Zr3HfO8 (I-42m): uniaxial stress controlled by strain along [110] under uniaxial stress

To locate the strain along [110] under uniaxial stress that brings the uniaxial stress of Zr3HfO8 (I-42m) to −5.135 GPa (tolerance 0.500 GPa), we carried out a series of PBEsol calculations with Quantum ESPRESSO 7.5. Calculations are available only at the following settings: -2, -1, +1 and +2 %.

The first run, at −1 %, gives −2.423 GPa. It is known that more stretching needs more tensile stress. As the value so far was too high, the search moved to −2 %, where the result was −4.910 GPa. This agrees with the target of −5.135 GPa within the tolerance, and the search ends after two runs.